At which biaxial strain in its plane does the band gap of Si3Ge3As2P4 (single layer) come to 2.26 eV, within 0.01 eV? We determine this with HSE06@PBE in GPAW 26.7.0. The crystal structures come from an earlier relaxation with PBEsol. Only the settings 0, +1, +2 and +4 % are open to calculation.

The search begins at 0 %, where the result is 2.28 eV. A first result above the target at the outermost setting leaves only one direction open. The search therefore turns to +1 % and finds 2.26 eV. This is close enough to the target of 2.26 eV, which ends the search after two runs.